## Formation energy across crystals that contain zirconium: search for a target value

Candidates come from a set of 11 crystals that contain zirconium, and MACE-MPA-0+D3(BJ) calculations in MACE give the formation energy of each in turn until one reaches -2.75 eV/atom, within 0.04 eV/atom. Below, each candidate appears with its known mean atomic mass.

```
candidate      structure  mean atomic mass (u)
ZrHfO4          I4_1/amd                    56
BaCaZr2O6          I-42m                    46
Zr2Hf4SiGeO16      P-4m2                    52
Ba2ZrTiO6           Pmm2                    51
Ba4ZrTiSn2O12     I4/mmm                    56
ZrHfTi2Se8            Pm                    83
ZrHf2Pb3O9          Amm2                    81
ZrTiO4            Pmc2_1                    34
ZrHfO4              Pmmn                    56
ZrTi2Pb3O9          Cmmm                    64
NaLaZr2O6             Cm                    44
```

Among crystals that contain zirconium, a higher mean atomic mass mostly goes with a higher formation energy, according to earlier results. The search uses this to choose among the candidates.

First, we calculate ZrHfO4 (I4_1/amd) and obtain -3.64 eV/atom. To bring the result up toward the target, we choose a higher mean atomic mass: ZrHf2Pb3O9 with 81 u, giving -2.74 eV/atom. That identifies the crystal in question, which ends the search after two runs.